Sought is the pressure that brings the change in volume per atom of HfW2CN2 (P3m1) to -2.7 %, to within 0.1 %, as calculated with PET-OMat-S in UPET. The setting must be one of 3, 6, 9 and 12 GPa, as no other runs are possible.

A first calculation at 12 GPa yields -3.5 %. Result of the first run: too low, at an extreme setting. That leaves the settings on one side only. Next: 9 GPa, which gives -2.7 %. That result is close enough to the target of -2.7 %, and the search stops after two runs.